## Which strain along [1-100] under uniaxial stress gives Ta2Nb4C3 (P-3m1) the wanted volume per atom

For Ta2Nb4C3 (P-3m1), the strain along [1-100] under uniaxial stress is sought that brings the volume per atom to 14.087 Å³, within 0.009 Å³, using rev-vdW-DF2 calculations in CP2K. The accessible settings are limited to -0.75, 0, +0.75 and +1.5 %.

A first calculation at 0 % returns 14.059 Å³.

The current value is too low, and stretching a crystal usually gives it more volume. This points to +0.75 % as the next setting. It gives 14.102 Å³. Between 0 % and +0.75 % the result crosses 14.087 Å³, yet neither setting falls within tolerance. The nearer of the two is +0.75 %, giving 14.102 Å³. Interpolating linearly between them gives about +0.49 % for the target.